### Tuning the electronic permittivity of MgZnO2 (P-4m2) by pressure

The question was at which pressure the electronic permittivity of MgZnO2 (P-4m2) reached 3.742, within 0.004. I answered it with calculations using PBEsol in Quantum ESPRESSO 7.5. The set of settings open to calculation was 0, 4, 8 and 12 GPa, and nothing else.

The first run, at 12 GPa, gave 3.722.

The result from the first run, made at an end setting, was too low. Because no setting existed past that end, the search could only continue in one direction, and 8 GPa gave 3.743.

That was within the tolerance of the target, so the search stopped there.

Interpolating between the runs, exactly 3.742 would have been reached at about 8.19 GPa.